The 11 candidates are crystals that contain phosphorus, and the aim is a band gap of 2.33 eV within 0.08 eV. Calculations use HSE06 in VASP, one candidate per run. Values of mean nearest-neighbour distance from earlier calculations are given for each candidate in the table below.

| candidate | structure | mean nearest-neighbour distance (Å) |
|---|---|---|
| Ga4Sb3P | P-43m | 2.5143 |
| Mg2Ge2SbAs2P | C2 | 2.4475 |
| Al4GaAs3P2 | I-4m2 | 2.4137 |
| MgGeAsP | I2_12_12_1 | 2.4139 |
| BaMg2AsP | P3m1 | 2.7743 |
| CdPbP2 | I-42d | 2.5879 |
| Cd2SnPbP4 | I-4 | 2.5452 |
| GaP | zinc blende | 2.3641 |
| Na4P3C4N | Amm2 | 1.8377 |
| In2BiP | P-4m2 | 2.6822 |
| CaMgPb2P4 | P222_1 | 2.6233 |

Among crystals that contain phosphorus, a larger mean nearest-neighbour distance has mostly gone with a smaller band gap in earlier results. The choice is guided by this.

The search starts with Na4P3C4N, for which a band gap of 3.37 eV is obtained. The result is too high, so a crystal with a larger mean nearest-neighbour distance is taken next: GaP, with 2.3641 Å. It gives 2.30 eV. This crystal matches the target, so the search is stopped. Total: two runs.